## Which of the crystals that contain tantalum has the wanted density of states near the Fermi level?

The aim is to find, among 11 crystals that contain tantalum, a crystal whose density of states near the Fermi level is 0.188 states/eV per atom within 0.030 states/eV per atom. We calculate one candidate after another, using rev-vdW-DF2 in VASP 6.6.1.

The following table summarises what earlier calculations tell us about the mean nearest-neighbour distance of each candidate.

```
candidate,mean nearest-neighbour distance (Å)
TaGa2Ni (I4/mmm),2.696
TaMoSe4 (P2/m),2.574
TaWSe4 (P-6m2),2.575
TaNbTe2S2 (P3m1),2.587
TaAlRhRu (P4mm),2.622
TiTaSnS6 (R3),2.428
TaNi2 (I4/mmm),2.585
TaSe2 (CdI2 type),2.606
Ti2TaNbSi4 (Pmmm),2.576
TiTaSe4 (P-3m1),2.580
TaNiSi2 (I4/mmm),2.587
```

Within crystals that contain tantalum, earlier results show the mean nearest-neighbour distances and densities of states near the Fermi level mostly rising together, with a larger mean nearest-neighbour distance usually meaning a higher density of states near the Fermi level. This is what guides our choice.

Starting with TaAlRhRu, we get 0.600 states/eV per atom. Too high, so we move to a smaller mean nearest-neighbour distance and try TaWSe4 (2.575 Å). Its result is 0.440 states/eV per atom. The result is above the target, so we pick a crystal with a smaller mean nearest-neighbour distance. TaMoSe4, at 2.574 Å, gives 0.535 states/eV per atom. For TaMoSe4 the result moved the wrong way, against the rule of thumb, which shows that the mean nearest-neighbour distance does not settle everything. The search continues. To bring the result down, we choose TiTaSnS6, whose mean nearest-neighbour distance is smaller at 2.428 Å. The calculation gives 0.207 states/eV per atom. This crystal meets the target of 0.188 states/eV per atom within the tolerance, which ends the search after four runs.